Finding the pressure that gives SiC (zinc blende) a target lattice parameter a

The task is to find the pressure that gives SiC (zinc blende) a lattice parameter a of 4.3403 Å, to within 0.0020 Å. The runs use r2SCAN in VASP. Calculations are available only at the following settings: 0, 2, 4 and 8 GPa.

The search begins at 0 GPa, with a result of 4.3541 Å. The value so far is too high. Since pressure usually shortens the lattice parameters, the next run moves to 4 GPa, which gives 4.3294 Å. From the last two runs, a linear estimate gives about 2.2 GPa. The closest available setting, 2 GPa, yields 4.3415 Å. The search is complete, since the result now meets the target of 4.3403 Å within the tolerance. It used three runs.